Among 14 crystals that contain titanium, the workflow seeks one with a formation energy within 0.050 eV/atom of -0.270 eV/atom, calculating the formation energy with MS1 in VASP for one candidate at a time. The following volumes per atom come from earlier calculations on the candidates.

```json
[
  {"candidate": "TiZnN2 (I-42d)", "volume per atom (Å³)": 12.109},
  {"candidate": "CaTiN2 (I-42d)", "volume per atom (Å³)": 14.615},
  {"candidate": "Ti2V2Si4As3P (I4mm)", "volume per atom (Å³)": 14.651},
  {"candidate": "Ba4ZrHfTi2O12 (I4/mmm)", "volume per atom (Å³)": 13.863},
  {"candidate": "Ti2GaMo (P4/mmm)", "volume per atom (Å³)": 15.787},
  {"candidate": "TiCo2Si2 (I4/mmm)", "volume per atom (Å³)": 12.524},
  {"candidate": "MgTiN2 (I-42d)", "volume per atom (Å³)": 12.549},
  {"candidate": "TiAl5 (R-3c)", "volume per atom (Å³)": 16.263},
  {"candidate": "Ti2NiMo (P4/mmm)", "volume per atom (Å³)": 14.612},
  {"candidate": "TiCdN2 (I-42d)", "volume per atom (Å³)": 14.059},
  {"candidate": "TiAl (P4/mmm)", "volume per atom (Å³)": 16.196},
  {"candidate": "Ti2CuMo (P4/mmm)", "volume per atom (Å³)": 15.072},
  {"candidate": "TiTaCN (P-6m2)", "volume per atom (Å³)": 10.736},
  {"candidate": "Ti2AlMo (P4/mmm)", "volume per atom (Å³)": 16.124}
]
```

Within crystals that contain titanium, candidates with a larger volume per atom have mostly shown a higher formation energy in earlier results, which directs the selection. The first candidate is TiAl, with a formation energy of -0.432 eV/atom. Since the value is too low, the next candidate is TiAl5, whose volume per atom is larger (16.263 Å³). Result: -0.222 eV/atom. This is the crystal being looked for. The search ends after two runs.